**Matching a target band gap in K5AgS3 (P-62m) by varying the biaxial strain in the (0001) plane**

This search looks for the biaxial strain in the (0001) plane that brings the band gap of K5AgS3 (P-62m) to 1.175 eV, with a tolerance of 0.004 eV, using PBEsol calculations run in Quantum ESPRESSO 7.5. The calculations are restricted to the following settings: -3, -1.5, 0, +1.5 and +3 %.

A first calculation at 0 % gives a value of 1.152 eV. The first value is too low. A run at -1.5 % is needed to establish the direction, and it gives 1.175 eV. This is within the tolerance of the target, so the search ends here.